Screening crystals that contain tungsten for a specified Debye temperature

Out of 14 crystals that contain tungsten, I looked for one with a Debye temperature of 417.3 K, within 4.0 K. Each candidate was calculated in turn using EAM in LAMMPS 22 Jul 2025. Values of the volume per atom from earlier calculations are available for all the candidates and are listed in the table.

| candidate | volume per atom (Å³) |
|---|---|
| ReW3 (Immm) | 15.14 |
| TaW2Mo (P2/m) | 16.28 |
| TaWMo3 (Cm) | 16.09 |
| TaW (CsCl type) | 16.77 |
| WMo (P4/mmm) | 15.79 |
| Ta3AgW4 (Pm) | 16.98 |
| Ta5W3 (P2/m) | 17.11 |
| Ta2WMo2 (Fmmm) | 16.56 |
| TaW5Mo2 (I4/mmm) | 16.08 |
| Fe3W (Fm-3m) | 12.26 |
| W3Mo (Fm-3m) | 15.89 |
| TiTaW2 (P4/mmm) | 16.69 |
| W3Mo4 (R3m) | 15.83 |
| TaW3Mo (Fmm2) | 16.17 |

Previous results indicate that, for crystals that contain tungsten, those with a larger volume per atom tend to have a lower Debye temperature. I used this to select the candidates.

The search started with ReW3, giving a Debye temperature of 391.2 K. As this is too low, a crystal with a smaller volume per atom was needed, and Fe3W, at 12.26 Å³, gives 417.0 K. Fe3W comes out at 417.0 K, which meets the target of 417.3 K, so two runs were enough.